# Screening of films with (100) faces for a target electron affinity

The search concerned 13 films with (100) faces. An electron affinity of 4.1 eV, with a tolerance of 0.1 eV, was to be found, and the candidates were calculated one at a time at the r2SCAN level with the unnamed code. Structural relaxation had been performed with PBEsol before the calculations reported here. From earlier calculations, the following values of band gap are available for the candidates.

\begin{tabular}{lrrr}
\hline
candidate & crystal structure & film & band gap (eV) \\
\hline
Ga3In2As5(100) & I-4m2 & 8.2 Å & 1.2 \\
Zr4P4C(100) & I4/mmm & 4.6 Å & 0.7 \\
RuWO4(100) & P-42\_1m & 7.1 Å & 0.3 \\
In5Sb2P3(100) & I-4m2 & 6.5 Å & 0.3 \\
CsAg3S2(100) & C2/m & 14.6 Å & 0.8 \\
Li3PS4(100) & I-42m & 5.5 Å & 3.1 \\
Si2GeC(100) & Pmn2\_1 & 8.5 Å & 0.5 \\
MgZn4O5(100) & I-4 & 7.2 Å & 1.7 \\
Si2Ge4Sn3C(100) & Imm2 & 4.0 Å & 0.5 \\
AlB2PN2(100) & Imm2 & 5.1 Å & 1.0 \\
TiVO4(100) & P-42\_1m & 9.1 Å & 0.3 \\
GaInO3(100) & – & 13 Å, In at the surface & 2.5 \\
Al3Ga2Sb5(100) & C2 & 19.4 Å & 0.6 \\
\hline
\end{tabular}

Among films with (100) faces, a larger band gap has mostly been found together with a smaller electron affinity in earlier results. The choice of the next candidate is guided by this.

1. The first candidate was Zr4P4C(100), for which an electron affinity of 3.6 eV was obtained.
2. A result below the target was obtained, so RuWO4(100) was selected, having a smaller band gap of 0.3 eV. The calculation gave 5.6 eV.
3. Drawing a straight line through the previous two results pointed to a band gap of about 0.6 eV. Among those left, Al3Ga2Sb5(100) (0.6 eV) was closest. Its result was 4.1 eV.

The target of 4.1 eV is thus met within the tolerance, and the search is concluded after three runs.